In this example, the question is which of 14 crystals that contain silicon has a band gap of 6.115 eV, within 0.200 eV. We calculate the band gap for one candidate at a time, using PBE0@PBE in GPAW 26.7.0. The structures used here were relaxed beforehand with a different method, LDA. The following table shows the mean atomic mass of each candidate, known in advance.

<table>
<tr><th>candidate</th><th>mean atomic mass (u)</th></tr>
<tr><td>Si2CO6 (C2)</td><td>18.24</td></tr>
<tr><td>CaMgSi2O6 (C2/c)</td><td>21.65</td></tr>
<tr><td>Si2N2O (Cmc2_1)</td><td>20.04</td></tr>
<tr><td>SiGeO4 (Cmmm)</td><td>27.45</td></tr>
<tr><td>ZrSi2GeN4O2 (P1)</td><td>30.80</td></tr>
<tr><td>MgSiO3 (C2/m)</td><td>20.08</td></tr>
<tr><td>Si3SnO8 (C2/m)</td><td>27.58</td></tr>
<tr><td>SiGeO4 (I4_1md)</td><td>27.45</td></tr>
<tr><td>Sr4SiIBr3 (P-43m)</td><td>82.80</td></tr>
<tr><td>Si3GeSe4S4 (P1)</td><td>50.08</td></tr>
<tr><td>MgSiN2 (Pna2_1)</td><td>20.10</td></tr>
<tr><td>SiC (zinc blende)</td><td>20.05</td></tr>
<tr><td>SiS2 (I-42d)</td><td>30.74</td></tr>
<tr><td>SiO2 (rutile)</td><td>20.03</td></tr>
</table>

For crystals that contain silicon, earlier results show a common pattern: when the mean atomic mass is higher, the band gap is mostly smaller. Let's use that to pick candidates.

We begin with MgSiN2. Its calculated band gap is 6.394 eV.

That is too high, so next is a crystal with a higher mean atomic mass: CaMgSi2O6, at 21.65 u. It gives 8.024 eV.

The result for CaMgSi2O6 moved away from the target, against the rule of thumb. So mean atomic mass is not all that counts, and the search continues. Because the result is too high, we choose ZrSi2GeN4O2, whose mean atomic mass of 30.80 u is higher. Its result is 5.831 eV.

Next, we draw a straight line through the last two results. It meets the target near a mean atomic mass of 29.62 u, so we take SiS2, the closest remaining candidate at 30.74 u, and get 4.521 eV.

Here SiS2 breaks the rule of thumb, since its result lies further from the target. This shows that mean atomic mass is not everything, so we keep searching. Because the result is too low, we choose SiGeO4 (Cmmm), whose mean atomic mass of 27.45 u is lower. Its result is 6.133 eV.

Here we have found the crystal we wanted, after five runs.